Target density of states near the Fermi level of Si2GeC (P-4m2): search over biaxial strain in the (001) plane

For Si2GeC (P-4m2), the biaxial strain in the (001) plane is to be found at which the density of states near the Fermi level equals 0.210 states/eV per atom to within 0.004 states/eV per atom. The question is answered by calculations with LDA, using VASP. No settings other than -2, -1, 0, +1 and +2 % were considered in the calculations.

The value obtained in the first run, at 0 %, is 0.202 states/eV per atom. The value is too low. Since one run does not show which way to go, a second run is made at -1 %. It gives 0.220 states/eV per atom. The closest result, 0.202 states/eV per atom, was obtained with 0 %, but it lies outside the tolerance, as does the result for the other neighbouring setting. Of the two settings, -1 % and 0 %, neither reaches 0.210 states/eV per atom, which lies between their results. Linear interpolation gives about -0.4 %.